At which biaxial strain in the (001) plane does the strain normal to the plane of Si3Ge2SnN8 (C2) come to 1.4 %, within 0.1 %? The following runs with SevenNet-l3i5 in SevenNet 0.13.0 settle this. The available settings are -2, -1, +1 and +2 %. Calculations at any other setting cannot be requested.

We start at -1 % and obtain 0.7 %.

So far the result is too low, and a crystal that is stretched in a plane usually gets thinner across it. The search therefore moves to -2 %, on the side that corrects this, and obtains 1.4 %.

Since this is close enough to 1.4 %, within the tolerance, no further runs are needed. The search took two runs in total.